To find where the volume per atom of ScNb2AlO8 (C222) equals 12.386 Å³ within 0.020 Å³, we vary the biaxial strain in the (010) plane and calculate each setting with r2SCAN in VASP 6.6.1. We compute this quantity only at 0, +1.2, +2.4 and +3.6 %.

Starting at 0 %, we obtain a value of 12.299 Å³.

With the current value too low, we turn to +1.2 %, because stretching a crystal usually gives it more volume. This run yields 12.398 Å³. With 12.398 Å³ at +1.2 %, the result matches the target of 12.386 Å³, and the search takes two runs.